## Locating a crystal of specified minimum direct gap among crystals of four elements

The 9 crystals of four elements considered here are calculated one at a time with HSE06 in VASP, until one gives a minimum direct gap of 1.39 eV within 0.07 eV. The calculations start from structures relaxed beforehand with PBE.

For all candidates the mean atomic mass is available in advance:

```
candidate,structure,mean atomic mass (u)
Ge2BiSbTe5,Cm,123.78
Cs2CuAsBr6,Fm-3m,88.37
CaHgGeSe3,P-6,91.70
VAlSn2O8,I-4,36.94
Mg5HgTe4Se2,P3m1,82.54
Mg2ZrTiS6,R3,38.01
AlGaIn4As6,C222,83.79
Be2HgTe2S,P3m1,84.31
MgV2SnO8,Amm2,31.07
```

Among crystals of four elements, a higher mean atomic mass has mostly gone with a smaller minimum direct gap in earlier results, and the choice is guided by this. Starting with MgV2SnO8, one obtains 2.17 eV. With the result above the target, Mg2ZrTiS6 follows, having a mean atomic mass of 38.01 u, which is higher. Its result is 2.31 eV. Mg2ZrTiS6 does not follow the expected tendency: its result moves away from the target, so factors other than the mean atomic mass play a part. With the result above the target, Mg5HgTe4Se2 follows, having a mean atomic mass of 82.54 u, which is higher. Its result is 1.35 eV. With the target of 1.39 eV met within the tolerance, the search ends here, after three runs, with this crystal.